Calculations with PBEsol+DMFT in w2dynamics search 11 crystals that contain molybdenum for a quasiparticle mass enhancement of 1.026, within 0.003, one candidate at a time. The structures we use had previously been relaxed with a different method, r2SCAN. The DMFT results are for the paramagnetic state at 600 K. For each candidate, earlier calculations already provide the maximum instantaneous d-shell moment. The following table summarises these values.

| candidate | structure | max. instantaneous moment of a d shell (μB) |
|---|---|---|
| WMo | P4/nmm | 1.73 |
| HfMoSi | Ima2 | 1.76 |
| W3Mo | Fm-3m | 1.71 |
| MoSi3C4 | P3m1 | 1.74 |
| TaAlMoC | P6_3mc | 1.75 |
| Mo2C | CdI2 type | 1.75 |
| TaMoSi | P-62m | 1.71 |
| MoSi2 | I4/mmm | 1.66 |
| CuPtMo2 | Pmm2 | 1.76 |
| Ti2Pd3MoGe3 | Amm2 | 1.84 |
| PtIrWMo | Pmmm | 1.74 |

The search draws on a trend among crystals that contain molybdenum: in earlier results, those with a larger maximum instantaneous d-shell moment mostly show a larger quasiparticle mass enhancement. The first candidate is CuPtMo2, and its quasiparticle mass enhancement is 1.098. Too high, so we pick a crystal with a smaller maximum instantaneous d-shell moment. The choice is W3Mo, at 1.71 μB, which gives 1.026. The search ends with W3Mo, whose value of 1.026 meets the target after two runs.